The question is which biaxial strain in the (100) plane gives IrRu3 (Imm2) an in-plane stress of -11.887 GPa, with a tolerance of 1.000 GPa. PBE calculations in VASP settle it. The choice is limited to -1.6, -0.8, +0.8 and +1.6 %, since calculations are possible at these settings and at no others.

A first run at -0.8 % yields -5.650 GPa. It is known that more stretching needs more tensile stress. Because the current value is too high, the next run used -1.6 % and obtained -11.561 GPa. Since the result is within the tolerance, the search ends.